Mean nearest-neighbour distance of TaNbO4 (Cmmm) as a function of pressure

For TaNbO4 (Cmmm), the pressure is sought at which the mean nearest-neighbour distance equals 2.005 Å, with a tolerance of 0.001 Å. The values are obtained from calculations with PBEsol in VASP. Results can be obtained at 0, 2.5, 5 and 10 GPa, and at no other settings.

A first calculation is carried out at 0 GPa and returns 2.013 Å. It is known that pressure usually brings the atoms closer together. As the value at this stage is too high, the search proceeds to 2.5 GPa, which gives 2.005 Å. This agrees with the target within the tolerance, so no further calculation is required.